## A wanted effective electron mass among crystals that contain oxygen

Question: which of 12 crystals that contain oxygen reaches an effective electron mass of 2.665 mₑ, within 0.100 mₑ? I answer it one calculation at a time, with PBE in FLEUR. Structural relaxation was done separately, with r2SCAN. Earlier calculations give the minimum direct gap of each candidate:

```json
[
  {"candidate": "ZnIn4CdO8", "structure": "F-43m", "minimum direct gap (eV)": 1.203},
  {"candidate": "LiNbO2", "structure": "P6_3/mmc", "minimum direct gap (eV)": 1.661},
  {"candidate": "Ba2HfTiO6", "structure": "Fm-3m", "minimum direct gap (eV)": 2.480},
  {"candidate": "LaScO3", "structure": "P3m1", "minimum direct gap (eV)": 3.747},
  {"candidate": "NaLaZr2O6", "structure": "P4/mmm", "minimum direct gap (eV)": 3.368},
  {"candidate": "Mg2ZrHfO6", "structure": "Fm-3m", "minimum direct gap (eV)": 0.785},
  {"candidate": "ScInO3", "structure": "R32", "minimum direct gap (eV)": 3.170},
  {"candidate": "NaLaZr2O6", "structure": "Fm-3m", "minimum direct gap (eV)": 2.586},
  {"candidate": "CaMoPb2O6", "structure": "Fm-3m", "minimum direct gap (eV)": 1.789},
  {"candidate": "BaZrO3", "structure": "cubic perovskite", "minimum direct gap (eV)": 3.418},
  {"candidate": "HfSnSO2", "structure": "P4/mmm", "minimum direct gap (eV)": 0.732},
  {"candidate": "Sc3AlO6", "structure": "R-3", "minimum direct gap (eV)": 4.237}
]
```

My choice follows earlier results for crystals that contain oxygen, in which the effective electron mass is mostly larger where the minimum direct gap is larger. The first calculation, for BaZrO3, gives 0.504 mₑ. Too low a result was obtained, and the next candidate, Sc3AlO6, was picked for its larger minimum direct gap of 4.237 eV. Its result is 2.574 mₑ. This is the crystal I was looking for.